**A screen of point defects in crystals that contain silicon by change in volume per atom**

The target is a change in volume per atom of 1.00 %, within 0.10 %. There are 9 point defects in crystals that contain silicon to choose from. Candidates are calculated one by one, using revPBE in GPAW.

The table below shows the distance to the site's neighbours for each candidate. These values come from earlier calculations.

| candidate | crystal structure | defect | mean distance to neighbours (Å) |
|---|---|---|---|
| Si2GeC | P3m1 | 6.25% Ga | 2.1902 |
| Si5Ge3 | P3m1 | P-doped, cell of 32 atoms | 2.4076 |
| PtSi | Pnma | 25% Al | 2.6560 |
| NiSi2 | fluorite | As-doped, cell of 24 atoms | 2.4395 |
| Si3Ge | Pmm2 | 5.56% Ga | 2.4432 |
| V3Si | Pm-3n | 25% As | 2.6785 |
| Si | diamond | P-doped, cell of 32 atoms | 2.3650 |
| Si3SnC4 | P-43m | Al-doped, cell of 32 atoms | 2.0075 |
| TiSiGe | P2 | 25% Sc | 2.9654 |

Among point defects in crystals that contain silicon, a larger distance to the site's neighbours mostly goes with a larger change in volume per atom. Earlier results show this. We use it to pick the next candidate.

Al-doped Si3SnC4 is calculated first. The result is -1.77 %. That is too low. So the next crystal should have a larger distance to the site's neighbours. The choice is Si3Ge with 5.56% Ga, with a distance to the site's neighbours of 2.4432 Å. It gives 0.95 %. That is close enough to 1.00 %. So this crystal is the answer. It took two runs.